Selecting a crystal with a set surface energy from films that contain calcium

Goal: a surface energy of 1.43 J/m², within 0.04 J/m², among 12 films that contain calcium. One candidate per run, calculated with r2SCAN+rVV10 in the unnamed code.

The mean nearest-neighbour distance of every candidate is known from earlier calculations and is listed below.

```
candidate	crystal structure	film	mean nearest-neighbour distance (Å)
CaF2(110)	fluorite	9.4 Å	2.30
Ca2PtO4(100)	Pbam	8.6 Å	2.08
CaSnO3(11-20)	R-3	5.5 Å	2.05
Ca2PbO4(010)	Pbam	19.8 Å	2.20
Ca3Ag3SbAs2(10-10)	P-62m	18.7 Å	2.81
Ca2SnO4(100)	Pbam	8.6 Å	2.12
Ca4P2O(100)	I4/mmm	4.5 Å	2.53
SrCaCu2P2(11-20)	P-3m1	6.0 Å	2.48
Sr2Ca2BiSbO(100)	I4mm	11.9 Å	2.74
CaClF(11-20)	P6_3/mmc	7.9 Å	2.41
Ca4As2O(100)	I4/mmm	6.7 Å	2.55
BaSrCa2Sb2O(100)	I4mm	4.8 Å	2.71
```

Earlier results for films that contain calcium indicate that those with a larger mean nearest-neighbour distance mostly have a lower surface energy, and the search uses this.

Starting with Ca3Ag3SbAs2(10-10), the result is 1.14 J/m². The result lies below the target, so the search moves to a smaller mean nearest-neighbour distance. BaSrCa2Sb2O(100), at 2.71 Å, gives 0.85 J/m². For BaSrCa2Sb2O(100), the result moved the wrong way despite its mean nearest-neighbour distance, so the rule of thumb is not exact. The search goes on. Next, with a smaller mean nearest-neighbour distance: CaClF(11-20) (2.41 Å), giving 0.70 J/m². The result for CaClF(11-20) moved away from the target, against the rule of thumb, so mean nearest-neighbour distance is not all that counts. The search continues. Since the value is too low, the next candidate is CaSnO3(11-20), whose mean nearest-neighbour distance is smaller (2.05 Å). Result: 1.42 J/m². With this crystal the target 1.43 J/m² is met, and the search ends after four runs.